A crystal with an elastic constant C44 of 90.87 GPa, to within 3.00 GPa, is to be found among 14 crystals of space group I-4m2. Each candidate is calculated in turn with MACE-MPA-0 in MACE.

Listed below, for each candidate, is the volume per atom as obtained in earlier calculations.

```
candidate,volume per atom (Å³)
Ga3Sb2As,27.75
Si3GeC2,13.31
AlGa2P3,20.84
LaFePtSi2,17.37
ZrHfSiSnO8,12.45
AlGa2Sb3,29.81
NiPtSi,14.12
CuAg2Sn,17.82
Si9Pb,22.17
In3Sb2P,32.64
FeCoB2,7.80
Cu2PtRh,13.53
GeSnO4,12.62
Ga2InAs2P,24.59
```

The choice was guided by earlier results for crystals of space group I-4m2, in which the elastic constant C44 is mostly lower where the volume per atom is larger.

Ga3Sb2As is calculated first. An elastic constant C44 of 38.07 GPa is obtained.

With the result too low, CuAg2Sn is taken next, as its volume per atom of 17.82 Å³ is smaller. It gives 19.91 GPa.

The result for CuAg2Sn has moved away from the target, against the rule of thumb, so the volume per atom is not all that counts. The search is continued. With the result too low, FeCoB2 is taken next, as its volume per atom of 7.80 Å³ is smaller. It gives 196.41 GPa.

A straight line through the last two results puts the target at a volume per atom of about 13.79 Å³. Of the remaining candidates, Cu2PtRh comes closest with 13.53 Å³, and it gives 88.81 GPa.

The target of 90.87 GPa is matched within the tolerance by this crystal, and the search was closed after four runs.